Question: which biaxial strain in the (010) plane brings the mean nearest-neighbour distance of Ni3PtSi4 (Pm) to 2.337 Å, within 0.002 Å? We use PBE calculations in CP2K to find out. Only the settings -1.2, 0, +1.2 and +2.4 % can be used for the runs.

First we calculate at 0 %. This gives 2.324 Å. The current value is too low. Because stretching a crystal usually moves its atoms apart, the next setting is +1.2 %. This run gives 2.332 Å. A straight line through the last two points crosses the target near +2.0 %. The closest setting we can run is +2.4 %. It gives 2.340 Å. The search ends without a match. The results for +1.2 % and +2.4 % enclose 2.337 Å, but both miss the tolerance. We report +2.4 %, which gives 2.340 Å. A straight line between the two points gives roughly +2.0 %.

All runs are collected in the following table, in the order in which they were made.

```
strain (%)  mean nearest-neighbour distance (Å)
0                                         2.324
1.2                                       2.332
2.4                                       2.340
```